This search varies the biaxial strain in the (001) plane for ZrHfO4 (Cmmm). The target mean nearest-neighbour distance is 2.091 Å, within 0.001 Å. Each run is a calculation with PBEsol in VASP 6.6.1. The available settings are -1.5, 0, +1.5 and +3 %. No other setting can be run.

At 0 %, the first run gives 2.080 Å.
Result so far: too low. From physics, stretching a crystal usually moves its atoms apart. The search therefore continues with +1.5 %, which gives 2.091 Å.
This is within the tolerance. The search ends.